I looked for one of 12 crystals that contain tungsten with a density of 5.640 g/cm³ within 0.400 g/cm³, calculating the candidates one by one with PBE in VASP.

The table below lists each candidate together with its mean atomic mass, known beforehand.

| candidate | structure | mean atomic mass (u) |
|---|---|---|
| WBi | NiAs type | 196.4 |
| WS2 | P1 | 82.7 |
| LiW6S | Fm-3m | 142.8 |
| SrW3 | P4/mmm | 159.8 |
| WSe2 | P4/mmm | 113.9 |
| WSb | NiAs type | 152.8 |
| Zr2W | rutile | 122.1 |
| W3C2 | R-3c | 115.1 |
| Nb2W | P4/mmm | 123.2 |
| InW | zinc blende | 149.3 |
| Zr3W | P6/mmm | 114.4 |
| Ca3WN4 | Pm-3m | 45.0 |

Earlier results for crystals that contain tungsten show that those with a higher mean atomic mass mostly have a higher density, and I used that to guide the choice.

1. The first candidate was WS2, with a density of 6.542 g/cm³.
2. Being above the target, this pointed towards a lower mean atomic mass, so I took Ca3WN4 next, with a mean atomic mass of 45.0 u, and got 5.885 g/cm³.

This crystal fits the target, so no further candidates needed checking.